### Finding a crystal with a given defect formation energy among point defects in crystals that contain nickel

Question: which of 10 point defects in crystals that contain nickel has a defect formation energy of 0.944 eV, within 0.100 eV? The defect formation energy is calculated for one candidate at a time with PET-OMAD-S in UPET 0.3.1.

Known maximum shift of a host atom per candidate, taken from previous calculations:

\begin{tabular}{lrrr}
\hline
candidate & crystal structure & defect & max. shift of a host atom (Å) \\
\hline
Ti2NiPtSi2 & Pmn2\_1 & Pt vacancy, cell of 23 atoms & 0.309 \\
NiPt3Si3Ge & Pm & Si-on-Ge antisite, cell of 32 atoms & 0.078 \\
NiMoP & P-62m & Mo vacancy, cell of 26 atoms & 0.078 \\
Ti4NiPt3Si8 & Pm & Si vacancy (next to 4 Pt and 2 Ti), cell of 31 atoms & 0.359 \\
Al5Ni3 & C2/m & Al vacancy (next to 6 Al and 6 Ni), cell of 31 atoms & 0.246 \\
TiNiSi4 & R-3m & Si-on-Ti antisite, cell of 24 atoms & 0.083 \\
ZnNiCu2 & P4/mmm & Cu-on-Zn antisite, −1.6\% biaxial strain in the (001) plane, cell of 32 atoms & 0.017 \\
CoNi2B3 & Amm2 & B vacancy (site 3 of 4), cell of 35 atoms & 0.061 \\
Ni3IrSi4 & Pm & Ir interstitial, cell of 33 atoms & 0.468 \\
Ni3Cu2AgSn2 & Cmmm & Sn vacancy (site 1 of 2), cell of 31 atoms & 0.412 \\
\hline
\end{tabular}

The choice of candidate relies on earlier results for point defects in crystals that contain nickel, in which a larger maximum shift of a host atom mostly came with a higher defect formation energy. For the Cu-on-Zn antisite in ZnNiCu2, calculated first, the result is 0.581 eV. Since the value is below the target, the B vacancy in CoNi2B3 follows, with its larger maximum shift of a host atom of 0.061 Å. It gives 0.165 eV. The value for the B vacancy in CoNi2B3 went the wrong way. The maximum shift of a host atom is evidently not the only factor. A larger maximum shift of a host atom should raise the result. Candidate the Al vacancy in Al5Ni3 (0.246 Å) gives 0.929 eV. This crystal meets the target within tolerance, found after three runs. End of search.